Searching crystals of space group I-4m2 for a target minimum optical phonon frequency

We search among 16 crystals of space group I-4m2 for one with a minimum optical phonon frequency of 20.7 cm⁻¹ within 5.0 cm⁻¹, computing one candidate at a time with PBE in VASP 6.6.1.

The mean atomic mass is already known for every candidate. The table lists it:

```
candidate,mean atomic mass (u)
Cd5Te2SeS2,96.0
Al2Ga3N5,33.3
AlGa2As3,65.2
Si2Ge,42.9
Mg3Se2S,43.8
Cd5TeSe2S2,91.2
HfTiSi2O8,34.2
ZnHg4Te5,150.6
Al3As2P,43.6
Hg5Se3S2,130.4
GaIn2P3,65.4
Al2Ga3P5,41.8
Zr2SiSnO8,38.1
Ti3Pt3SiGe2,100.2
Al2Ga3As5,63.8
TiSi4C5,22.0
```

Among crystals of space group I-4m2, a higher mean atomic mass has mostly gone together with a lower minimum optical phonon frequency in earlier results, and the search makes use of this.

1. We begin with AlGa2As3 and find 72.8 cm⁻¹.
2. Since the result is too high, we go to a higher mean atomic mass: Ti3Pt3SiGe2, at 100.2 u, gives 88.3 cm⁻¹.
3. The rule of thumb fails for Ti3Pt3SiGe2, so more than the mean atomic mass matters here. We go on with the search. To lower the result, we pick ZnHg4Te5, whose mean atomic mass is higher at 150.6 u. The calculation gives 19.2 cm⁻¹.

With 19.2 cm⁻¹, ZnHg4Te5 reaches the target of 20.7 cm⁻¹. We stop after three runs.